# Tuning the lattice parameter b of ZrHf3N4 (Cmmm) by pressure

Using VASP 6.6.1 with PBE, runs at several values of the pressure are made until the lattice parameter b of ZrHf3N4 (Cmmm) is within 0.0030 Å of 9.0370 Å. Runs are available only at the following settings: 0, 1.5, 3 and 6 GPa.

The first calculation is done at 0 GPa and comes out at 9.1035 Å.

At this point the value is too high. We know that pressure usually shortens the lattice parameters. Following that, the next choice is 1.5 GPa, and the result is 9.0865 Å.

A linear estimate from the last two runs points to about 5.9 GPa. The run is made at 6 GPa, the nearest available setting, and yields 9.0380 Å.

This is close enough to 9.0370 Å, so no further runs are needed.